Calculations with LDA, run in CP2K 2026.2, were set up to find the pressure at which the maximum zone-centre phonon frequency without LO shift of SiGeSn2 (P-4m2) reached 353 cm⁻¹, give or take 2 cm⁻¹. Only a fixed set of settings was available for the simulations: 0, 1.5, 3, 4.5 and 6 GPa.

The search began at 0 GPa, which gave 349 cm⁻¹. The first run had used the setting at one end of the range, and its value came out too low. That left only settings on one side, so the next run used 1.5 GPa, which gave 358 cm⁻¹. Neither of the two neighbouring settings, 0 GPa and 1.5 GPa, gave a result within the tolerance, even though 353 cm⁻¹ lay between their values. The best of them was 0 GPa, with 349 cm⁻¹. A straight line between the two results met the target at roughly 0.7 GPa.